Our goal: tune the biaxial strain in the (010) plane until the in-plane stress of BaTeSe (Fmmm) comes to 0.853 GPa, to within 0.090 GPa. Each run is a PBEsol calculation done in GPAW. The list of possible settings is short: -1, -0.5, +0.5 and +1 %. Nothing outside that list can be run.

At -0.5 %, our first calculation comes out at -0.466 GPa. The value so far is too low. We know that more stretching needs more tensile stress, so the next setting should be on the side this points to. That is +1 %, and it gives 0.886 GPa. That falls within the tolerance, so we are done. Interpolating between the runs, the value of exactly 0.853 GPa would sit at about +0.963 %.